At which strain along [0001] under uniaxial stress does the volume per atom of TiFe2BiO6 (R3) equal 11.936 Å³, within 0.010 Å³? Calculations with SevenNet-0 in SevenNet settle it. Only -2.25, -1.5, -0.75 and 0 % can be used. Other settings are not available for runs.

The search starts at 0 %. The result is 12.052 Å³. So far the result is too high. Since stretching a crystal usually gives it more volume, the search moves to -1.5 %. That run gives 11.958 Å³. The last step closed part of the gap. Going further, to -2.25 %, gives 11.910 Å³. The target, 11.936 Å³, sits between two neighbouring settings. These are -2.25 % and -1.5 %. Each result is outside the tolerance. -1.5 % gives the nearer value, 11.958 Å³. Interpolating between them gives roughly -1.84 %.